**Which of the crystals with the rock-salt structure has the wanted effective hole mass?**

This search covers 9 crystals with the rock-salt structure. The target is an effective hole mass of 1.640 mₑ, within 0.060 mₑ. We run SCAN in GPAW 26.7.0 for one candidate at a time.

We already know the minimum direct gap of every candidate from earlier calculations:

```
candidate  minimum direct gap (eV)
CsF                            6.2
InF                            1.1
TlF                            2.3
KCl                            5.9
PbTe                           0.9
PbS                            0.6
KBr                            5.1
PbSe                           0.5
MgS                            4.7
```

This rule holds for crystals with the rock-salt structure in earlier results: if the minimum direct gap is larger, the effective hole mass is mostly larger too. It guides the search.

For PbS, the first candidate, the effective hole mass is 0.135 mₑ.

The result is too low. Next comes a crystal with a larger minimum direct gap. We take KCl (5.9 eV) and get 1.679 mₑ.

This is the crystal we were looking for.